Finding the thickness of a film with (001) faces at which Co (fcc) has a desired net spin moment per atom

The aim was to find the thickness of a film with (001) faces at which Co (fcc) attained a net spin moment per atom of 1.625 μB within 0.006 μB. Calculations were performed with rev-vdW-DF2 in VASP. Structural relaxation had been performed beforehand with PBEsol. Only the settings 5.2, 8.7, 12.1 and 15.6 Å were available for the calculations.

The search began at 5.2 Å, which gave 1.748 μB. With the first result too high at an end of the available range, all remaining candidates lay on a single side. 8.7 Å was tried next and gave 1.667 μB. The previous step moved toward the target without reaching it. A run further along, at 15.6 Å, yielded 1.622 μB. The target of 1.625 μB was thus met within the tolerance, and no further runs were made.